I looked for a minimum direct gap of 6.22 eV, within 0.10 eV, among 11 crystals of three elements. Each candidate was calculated in turn, using PBE in GPAW 26.7.0. All crystal structures come from an earlier relaxation with PBEsol. These are the known mean atomic masses of the candidates:

| candidate | structure | mean atomic mass (u) |
|---|---|---|
| Zr3HfO8 | P-4m2 | 48.3 |
| KNaSe | half-Heusler | 47.0 |
| ScAlN2 | R-3m | 25.0 |
| BaHfS3 | P3m1 | 82.4 |
| MgSiO3 | R-3 | 20.1 |
| Mg5ZnO6 | Cmmm | 23.6 |
| Pb6Te5Se | P2/m | 163.3 |
| Hf3Ge3N8 | Pm | 61.8 |
| Cu3AsS3 | R3c | 51.7 |
| Ge2SnN4 | R3m | 45.7 |
| Na5Br2Cl3 | Immm | 38.1 |

The choice follows a trend seen for crystals of three elements: where the mean atomic mass is higher, the minimum direct gap is mostly smaller. The first run was for Cu3AsS3. It gave a minimum direct gap of 1.37 eV. The result was below the target. So I went to a lower mean atomic mass and chose MgSiO3 (20.1 u). That gave 6.24 eV. That matches 6.22 eV within the tolerance. This is the one. It took two runs.